We search 9 crystals that contain tellurium for a maximum zone-centre phonon frequency without LO shift of 461.2 cm⁻¹ within 10.0 cm⁻¹. The maximum zone-centre phonon frequency without LO shift of each candidate is calculated separately with rVV10 in the unnamed plane-wave code.

The mean nearest-neighbour distance of each candidate is known from earlier calculations. The values are listed below.

```
candidate,structure,mean nearest-neighbour distance (Å)
ScSbTe2Se,R3m,2.89
W3Te5O,Cm,2.47
W4TeS7,P3m1,2.47
Pb2Bi2Te5,P-3m1,3.13
ZrSn3Te8,P-3m1,3.04
Ga2TeSe2,R3m,2.69
GaTe,C2/m,2.60
As4Te4SeS,P2/m,2.84
WSn3Te8,P-6m2,3.03
```

Earlier results are available for crystals that contain tellurium. They show that the maximum zone-centre phonon frequency without LO shift mostly falls as the mean nearest-neighbour distance rises, so a larger mean nearest-neighbour distance points to a lower maximum zone-centre phonon frequency without LO shift. This guides the selection.

Starting with ScSbTe2Se, the result is 231.1 cm⁻¹.

The value lies below the target. The next choice is W3Te5O, with a smaller mean nearest-neighbour distance of 2.47 Å. It gives 467.9 cm⁻¹.

The result agrees with the target of 461.2 cm⁻¹ within the tolerance. This crystal is the one looked for.